The task was to find which of 11 crystals that contain bismuth has a band gap of 0.84 eV, within 0.08 eV. The band gap was calculated for one candidate at a time with PBEsol in VASP 6.6.1. Structural relaxation had been done separately, with PBE. Known values of the mean atomic mass for the candidates are tabulated below.

```
candidate     structure  mean atomic mass (u)
BaCo2Bi2O        P4/mmm                   115
InBi        zinc blende                   162
Ca2VBiO6           I4/m                    44
Ba2TaBiO6         Fm-3m                    76
NaBiP2Se6          P2_1                    77
Tl2BiSbTe4         C2/m                   156
CdSnBiP             R3m                   118
LiTi2BiO6        P4/mmm                    41
In5BiSb4          I-4m2                   127
BaSrBi             Imm2                   145
LiBiO3              R-3                    53
```

For crystals that contain bismuth, earlier results indicated that the band gap was mostly smaller where the mean atomic mass was higher. The search made use of this. Run one was done for BaSrBi and gave 0.00 eV. Too low. The next candidate, BaCo2Bi2O, had a lower mean atomic mass (115 u) and gave 0.00 eV. The value was below the target. Ba2TaBiO6 followed, with a lower mean atomic mass of 76 u, and yielded 2.59 eV. The value was above the target. NaBiP2Se6 followed, with a higher mean atomic mass of 77 u, and yielded 1.64 eV. The search ended without a match. Based on the results so far and the rule that guided the search, the wanted crystal was expected to have a mean atomic mass between 77 u and 115 u, but none of the untried candidates fell in that range. The closest result was that of NaBiP2Se6, at 1.64 eV.